To find which of 13 crystals that contain nickel has a volume per atom of 11.556 Å³ within 0.600 Å³, candidates are calculated one at a time with rVV10 in the unnamed code.

The table below gives the mean atomic mass of every candidate, which is known in advance.

```
candidate	mean atomic mass (u)
Ni3Ge (Cu3Au type)	62.18
VNiP2S6 (C2)	36.39
NiSe2 (CdI2 type)	72.21
Cd3NiO4 (I4mm)	57.49
NiH2O2 (P-3m1)	18.54
NiGeSe2 (P4mm)	72.32
NiPS3 (C2/m)	37.17
NiCuH4O4 (P-1)	19.03
NiCl2 (R-3m)	43.20
NiH12C12N2Cl4 (P-1)	12.41
GaNiS2Br2 (Pmm2)	58.72
NiO2 (P6_3mc)	30.23
NiSbS3 (C2/m)	55.33
```

In earlier results for crystals that contain nickel, mean atomic mass and volume per atom have mostly risen together, a higher mean atomic mass going with a larger volume per atom. This helps decide which candidate to try.

For the first candidate, NiSe2, the result is 19.052 Å³.

The result is above the target. The next candidate, NiCl2, has a lower mean atomic mass of 43.20 u and gives 20.087 Å³.

The result for NiCl2 moved away from the target, against the rule of thumb, so the mean atomic mass is not all that counts. The search continues. To bring the value down, a crystal with a lower mean atomic mass is chosen: NiH12C12N2Cl4, at 12.41 u. It gives 11.244 Å³.

With this result the target is met, and the search among the crystals is complete.